We look among 9 crystals of space group Cc that contain sulfur for one whose transverse speed of sound equals 1.935 km/s to within 0.030 km/s. Each candidate in turn receives a PET-MAD-S 1.6 calculation in UPET 0.3.1.

The table below gives the known mean atomic mass of each candidate.

| candidate | mean atomic mass (u) |
|---|---|
| BaSeS | 82.8 |
| MgCd2TeS2 | 73.5 |
| GaCuTeS | 73.2 |
| AlAuS3 | 64.0 |
| InAuS3 | 81.6 |
| NaHgAsS3 | 65.8 |
| Ga2TeSeS | 75.6 |
| GaInTeS2 | 75.3 |
| AlGaS3 | 38.6 |

The choice of the next candidate follows a trend seen in earlier results for crystals of space group Cc that contain sulfur: a higher mean atomic mass mostly comes with a lower transverse speed of sound.

1. The search starts with InAuS3. Its transverse speed of sound is 1.693 km/s.
2. Since the result falls short of the target, the next candidate has a lower mean atomic mass. We take MgCd2TeS2 (73.5 u) and find 1.930 km/s.

This crystal matches the target 1.935 km/s and ends the search after two runs.